# Tuning the density of Ti4C3N (Pm-3m) by strain along [001] under uniaxial stress

Question: at which strain along [001] under uniaxial stress does the density of Ti4C3N (Pm-3m) come to 5.112 g/cm³, within 0.005 g/cm³? I answer it with GFN1-xTB calculations in tblite. I can only run the calculation at -1.5, 0, +1.5 and +3 %.

I start at 0 %. It gives 5.187 g/cm³.

The value so far is too high. Since stretching a crystal usually lowers its density, I moved to +3 %, which gave 5.115 g/cm³. That meets the target of 5.112 g/cm³, and I end the search.